Share of Se replaced by S as a route to a target mean nearest-neighbour distance in ZnCd2TeSe2 (Cm)

To find the share of Se replaced by S that brings the mean nearest-neighbour distance of ZnCd2TeSe2 (Cm) to 2.5944 Å within 0.0050 Å, runs with PET-MAD-S 1.6 in UPET are made at several settings. Runs could be performed at 0, 37.5, 62.5, 87.5 and 100 % and at no other settings.

To begin with, a run at 37.5 % gives 2.5389 Å. This is too low, and one run does not show which way to go, so a second run is made at 0 %. It gives 2.5948 Å. At 0 %, with 2.5948 Å, the target of 2.5944 Å is met. Interpolating between the runs places the exact value of 2.5944 Å at about 0.3 %.